Calculations with HSE06@PBE in GPAW 26.7.0 are used, one candidate at a time, to find which of 14 films that contain arsenic has an electron affinity of 3.637 eV to within 0.040 eV. Before these calculations, all structures were relaxed with r2SCAN. Earlier calculations give the band gap of each candidate, as listed below.

| candidate | crystal structure | film | band gap (eV) |
|---|---|---|---|
| ZnSnAsP(010) | Cc | 4.1 Å | 1.6 |
| Al6SbAs3P2(010) | Cm | 18.2 Å | 2.0 |
| MgSnAs2(110) | I-42d | 10.8 Å | 1.4 |
| GaAs(110) | zinc blende | 10.1 Å | 1.4 |
| PbSbAsO6(11-20) | P312 | 5.2 Å | 4.7 |
| AlGa2SbAs2(100) | I-4m2 | 8.2 Å | 1.4 |
| AlAs(10-10) | wurtzite | 10.5 Å | 2.3 |
| AlInAs2(100) | Pmn2_1 | 8.3 Å | 1.9 |
| Al2GaAsP2(010) | Imm2 | 9.8 Å | 1.6 |
| AlGa3As3P(010) | Cm | 4.0 Å | 2.4 |
| RbAsF6(11-20) | R-3 | 11.4 Å | 8.1 |
| AlGa4As5(010) | Cm | 8.1 Å | 1.7 |
| Al2B3As5(100) | C2 | 8.2 Å | 1.2 |
| Al2GaSb2As(100) | Imm2 | 10.7 Å | 1.3 |

For films that contain arsenic, earlier results indicate that a larger band gap usually comes with a smaller electron affinity. The search uses this as a guide.

The first candidate is AlGa3As3P(010), with an electron affinity of 3.404 eV. To bring the value up, the next candidate is Al2B3As5(100), whose band gap is smaller at 1.2 eV. The result is 3.627 eV. The tolerance is satisfied, which identifies this crystal as the one the search was looking for.